# Target density of Zn3CdSeS3 (R3m): determination of the share of Zn replaced by Mg

At which share of Zn replaced by Mg does the density of Zn3CdSeS3 (R3m) reach 3.53 g/cm³, within 0.08 g/cm³? Calculations with r2SCAN in VASP answer this. Runs can be performed at 0, 33.3, 66.7 and 100 % and at no other setting.

First run: 100 %, with 3.10 g/cm³. Since the first run, at an extreme setting, came out too low, only the settings on one side remain. Setting 66.7 % follows and gives 3.58 g/cm³. This meets the target within the tolerance, and no further runs are needed.